Goal: find the biaxial strain in the plane normal to [001] at which CsPbBr3 (cubic perovskite) has a band gap of 1.4 eV, within 0.1 eV. We use PBE calculations in the unnamed code. Values are available at -3.69, -0.7, 0 and +4.86 %. Other settings have no entries.

The first run, at +4.86 %, gives 1.9 eV. The first result, from an end setting, was too high. Settings on one side are all that is left. We try -0.7 % next. The result is 1.7 eV. Still short of the target. We continue in the same direction to -3.69 %, which gives 1.3 eV. The result is within the tolerance, so no further run is needed.